The task is to find the biaxial strain in the (001) plane at which Ti2Si3Ge (P2/c) has a density of 4.82 g/cm³, within 0.01 g/cm³. The calculations are carried out with PBEsol in GPAW. Calculations can only be run at the following settings: 0, +1, +2 and +3 %.

At 0 %, the first calculation gives 4.91 g/cm³.

The value so far is too high. Since stretching a crystal usually lowers its density, the next setting should be +1 %, which gives 4.82 g/cm³. That is within the tolerance, so the search finishes after two runs.